Finding the shear strain between [11-20] and [0001] that gives a target maximum zone-centre phonon frequency without LO shift for NbN (WC type)

Question: at what shear strain between [11-20] and [0001] does the maximum zone-centre phonon frequency without LO shift of NbN (WC type) reach 542.63 cm⁻¹, within 2.00 cm⁻¹? I answered this with r2SCAN calculations in the unnamed code. The setting can only take the values 0, +1.2, +2.4 and +3.6 %.

At 0 % the result is 534.70 cm⁻¹. Too low at the extreme setting means the remaining settings are all on one side. The next run uses +1.2 % and returns 543.44 cm⁻¹. That is close enough to 542.63 cm⁻¹ to be within the tolerance, so no further runs are needed.